Which of the 12 crystals of space group C2/m has a band gap of 2.553 eV, within 0.100 eV, is found by calculating candidates in turn with SCAN in VASP 6.6.1. The geometries come from an earlier relaxation with r2SCAN. Known in advance for every candidate: the mean atomic mass.

| candidate | mean atomic mass (u) |
|---|---|
| TaNO | 70.32 |
| Sc5In2N7 | 39.46 |
| YSc2AlN4 | 32.73 |
| TiNb4N5 | 48.95 |
| Ba4NbInO8 | 63.22 |
| Ti3WO8 | 37.95 |
| TiSiO4 | 23.32 |
| NbAs2 | 80.92 |
| VGaO4 | 30.78 |
| Zr2HfTiN4 | 58.10 |
| Au2As2P | 114.95 |
| MgZnSiO4 | 25.97 |

Among crystals of space group C2/m, a higher mean atomic mass has mostly gone with a smaller band gap in earlier results. The search uses this as a guide.

The first candidate is TiSiO4. Its band gap comes out at 2.985 eV. The value is above the target. The next candidate, YSc2AlN4, has a higher mean atomic mass of 32.73 u and yields 0.763 eV. Linear estimate: mean atomic mass about 25.15 u. Nearest remaining candidate: MgZnSiO4, 25.97 u. Result: 3.994 eV. The linear estimate from the last two results is a mean atomic mass of about 28.98 u. The closest remaining candidate is VGaO4, at 30.78 u, which gives 2.456 eV. This crystal meets the target 2.553 eV within the tolerance, so it is the one sought. The search ends after four runs.